The task is to find the share of O replaced by P that brings the lattice parameter a of Bi2TeO2 (I4/mmm) to 4.03 Å. A deviation of up to 0.01 Å is accepted. We use PBEsol in the unnamed plane-wave code. The calculations can be done at 0, 5.56, 10 and 25 % only.

At 5.56 %, the first run yields 4.00 Å. The value is too low. A single run gives no direction, so we try 10 %. The result is 4.03 Å. This matches the target within the tolerance, so the search ends after two runs.